### WO3 (ReO3 type): reaching a target volume per atom by varying the biaxial strain in the (110) plane

Which biaxial strain in the (110) plane gives WO3 (ReO3 type) a volume per atom of 13.161 Å³? A result within 0.020 Å³ counts as a hit. Runs are made with LDA in GPAW 26.7.0. The runs are limited to -3, -2, -1 and 0 %.

A first run at 0 % gives 13.336 Å³. Our value is too high. It is known that stretching a crystal usually gives it more volume. This points to -1 % as the next setting. With -1 %, the value is 13.175 Å³. The value lies within the tolerance. We stop after two runs.